Using GPAW with LDA, candidates from 14 crystals that contain phosphorus are calculated one by one until one has a band gap of 0.94 eV within 0.06 eV. Relaxation of the structures had been done with r2SCAN ahead of these runs. The table below lists the mean atomic mass of each candidate, which is already known.

```
candidate	mean atomic mass (u)
Al3AsP2 (Imm2)	36
TaNbAsP (Cm)	95
In6As3P2N (P3m1)	82
B3Sb2P (Cmc2_1)	51
Al5GaAs5P (Cm)	51
BiPO4 (Cmcm)	51
GaIn2SbP2 (P3m1)	81
ZnAgP (half-Heusler)	68
AlB2PN2 (I-4m2)	18
Al3InAs2P2 (Pm)	51
Al3Ga3SbAs3P2 (Cm)	58
AlGaSbP (Cm)	62
CdSnAsP (I2_12_12_1)	84
Al2Ga3InP6 (C2)	47
```

Among crystals that contain phosphorus, earlier results show that a higher mean atomic mass mostly goes with a smaller band gap, and the choice follows this.

A first calculation, for In6As3P2N, returns 0.00 eV. Since the result falls short of the target, AlGaSbP follows, with a lower mean atomic mass of 62 u, and yields 0.26 eV. That is too low, so a crystal with a lower mean atomic mass is next: Al2Ga3InP6, whose mean atomic mass is 47 u. It gives 1.45 eV. Above target, so the search moves to a higher mean atomic mass: Al3Ga3SbAs3P2 at 58 u gives 0.68 eV. Below target, so the search moves to a lower mean atomic mass: B3Sb2P at 51 u gives 0.92 eV. This crystal is the one sought, matching 0.94 eV. The search ends after five runs.